The aim is to find, among 13 crystals of space group R3m that contain sulfur, one with a formation energy of -0.259 eV/atom, within 0.020 eV/atom. Candidates are calculated one after another with PBE+D3(BJ) in Quantum ESPRESSO. Earlier calculations give the mean nearest-neighbour distance for each candidate, as listed below.

```
candidate      mean nearest-neighbour distance (Å)
Al2CuS4                                       2.27
Sb2Te2S                                       2.90
InBi2SbS6                                     2.70
Ga4TeSe2S                                     2.47
InBi3Se3S3                                    2.79
ZnCdSeS                                       2.41
In4TeSeS2                                     2.65
GaAgSeS                                       2.45
ZnCd2HgSe2S2                                  2.49
Bi2Sb2Te2Se3S                                 2.85
In2SeS                                        2.60
Ga4Se3S                                       2.43
Al4TeSe2S                                     2.47
```

In crystals of space group R3m that contain sulfur, as earlier results show, the formation energy mostly rises with the mean nearest-neighbour distance: a larger mean nearest-neighbour distance goes with a higher formation energy. This guides the search.

The first candidate is Al4TeSe2S. Its formation energy comes out as -0.589 eV/atom. That is too low, so the next candidate has a larger mean nearest-neighbour distance: InBi3Se3S3, with 2.79 Å. It gives -0.462 eV/atom. Too low. The search moves to a larger mean nearest-neighbour distance and takes Sb2Te2S (2.90 Å). Its result is -0.171 eV/atom. A straight line through the last two results puts the target at a mean nearest-neighbour distance of about 2.87 Å. Of the remaining candidates, Bi2Sb2Te2Se3S comes nearest, with 2.85 Å, and gives -0.253 eV/atom. This crystal meets the target, which ends the search after four runs.